## Crystals of two elements: search for a crystal with the required Young's modulus

Among 14 crystals of two elements, a crystal with a Young's modulus of 435 GPa (tolerance 10 GPa) was sought. Each candidate was calculated in turn with MACE-MPA-0 in MACE. Earlier calculations had given the following values of volume per atom for the candidates.

```
candidate     structure  volume per atom (Å³)
Cr5Mo3           P4/mmm                 13.37
LiGa3        Cu3Au type                 16.98
LaP           rock salt                 27.78
TaN             WC type                 10.86
LaGa3        Cu3Au type                 22.32
TaW7               Cmmm                 16.29
Ti3Ni5             Amm2                 12.62
CrSi2            I4/mmm                 11.85
Pd2Pt3             C2/m                 15.50
Ga2Pt      antifluorite                 18.07
Ni4Pt              C2/m                 12.01
Pd3Ir            P2_1/m                 15.04
SiGe                 Cm                 21.74
Al2Ru            I4/mmm                 13.79
```

Earlier results for crystals of two elements showed that those with a larger volume per atom mostly had a lower Young's modulus. This trend was used to choose the next candidate. LaP was calculated first. Its Young's modulus came out at 115 GPa. To bring the value up, a smaller volume per atom was needed. Pd3Ir, at 15.04 Å³, was calculated and returned 204 GPa. The value was below the target. TaN followed, with a smaller volume per atom of 10.86 Å³, and yielded 431 GPa. This crystal fulfilled the target, 435 GPa, and the search ended after three runs.